Using MACE-MPA-0 in MACE, we search for the strain along [100] under uniaxial stress at which the volume per atom of Ta2NbC3 (Immm) lies within 0.01 Å³ of 11.16 Å³. We are restricted to the settings -3.6, -2.4, -1.2 and 0 %, and no other runs can be performed.

A first calculation at 0 % yields 11.28 Å³. At this stage the value is too high. It is known that stretching a crystal usually gives it more volume, and so the setting −1.2 % should bring the value closer to the target. The run gives 11.22 Å³. A linear estimate from the last two points puts the target at roughly −2.4 %, so the next run is at −2.4 %, the nearest setting we can use. It yields 11.16 Å³. The result lies within the tolerance, and the search for 11.16 Å³ is complete after three runs.

All of the runs described above appear in the following table, kept in their original order.

| strain (%) | volume per atom (Å³) |
|---|---|
| 0 | 11.28 |
| −1.2 | 11.22 |
| −2.4 | 11.16 |